For Ca2N (R-3m), I searched for the pressure that gives a density of 2.39 g/cm³ within 0.01 g/cm³, using calculations with LDA in VASP. I could only run the calculations at 0, 1, 2 and 3 GPa.

I started at 2 GPa and got 2.47 g/cm³. The value so far was too high. Since pressure raises the density, I moved to 1 GPa, which gave 2.41 g/cm³. I had moved in the right direction but was still short of the target, so my next run was at 0 GPa, further along. The result was 2.35 g/cm³. I found no setting that works. The neighbouring settings 0 GPa and 1 GPa give results on either side of 2.39 g/cm³, yet both are outside the tolerance. Of the two, 1 GPa comes closest with 2.41 g/cm³, and a linear estimate puts the target at about 0.7 GPa.